My target is a density of states near the Fermi level of 1.555 states/eV per atom for NiCu (P4/mmm), with a tolerance of 0.010 states/eV per atom. I vary the thickness of a film with (110) faces and calculate each setting with PBEsol in Quantum ESPRESSO 7.5. For this question I am limited to the settings 3.5, 7, 10.5 and 14 Å, and I cannot place runs between them.

I started at 10.5 Å, which gives 1.609 states/eV per atom.

That is too high, but from one run I cannot yet say which way the setting should change. A second run at 3.5 Å gives 1.791 states/eV per atom.

The last step went the wrong way, so I went to 14 Å on the other side. It gives 1.555 states/eV per atom.

With that, the target of 1.555 states/eV per atom is met within the tolerance, after three runs in total.